# Finding the thickness of a film with (001) faces that gives BaO2 (I4/mmm) the electron affinity I want

To find the thickness of a film with (001) faces at which BaO2 (I4/mmm) has an electron affinity of 2.24 eV (within 0.02 eV), I ran a series of PBEsol calculations with VASP 6.6.1. Runs are only possible at 3.4, 6.9, 10.3 and 13.7 Å, so the answer has to come from one of those settings.

The search begins at 6.9 Å, which gives 2.12 eV.

That is too low, and since a single run does not show which way to go, a second run was made at 3.4 Å, giving 1.76 eV.

The change went the wrong way, so the next run is at 10.3 Å, on the other side. That yields 2.25 eV.

This is close enough to the target of 2.24 eV, and the search ends after three runs.